Identifying a crystal with a target effective electron mass among crystals that contain aluminium

Which of 10 crystals that contain aluminium has an effective electron mass of 0.506 mₑ, within 0.020 mₑ? We calculated the effective electron mass with LDA in CP2K 2026.2, one candidate at a time.

Values of the band gap from earlier calculations are collected for all candidates in the following table.

| candidate | structure | band gap (eV) |
|---|---|---|
| AlGa2InO6 | R3 | 2.71 |
| AlAgSe2 | I-42d | 1.05 |
| AlGa4As5 | I-4 | 0.76 |
| AlGa2SbAs2 | C2 | 0.56 |
| TiAl2O5 | Cmcm | 2.98 |
| Mg2AlAgSe4 | I-42m | 1.58 |
| Sc2AlInN4 | R-3m | 1.27 |
| AlGa2In2P5 | R3m | 0.82 |
| Al2SeS | P6_3mc | 1.08 |
| Al3SbAsP | P3m1 | 0.52 |

For crystals that contain aluminium, earlier results indicate that the effective electron mass is mostly larger where the band gap is larger. The search made use of this relation.

We began with AlGa2In2P5, for which the effective electron mass is 0.097 mₑ. Since the result is too low, Sc2AlInN4, whose band gap is larger at 1.27 eV, was calculated next, giving 0.509 mₑ. This crystal thus satisfies the target of 0.506 mₑ within the tolerance and is the one sought.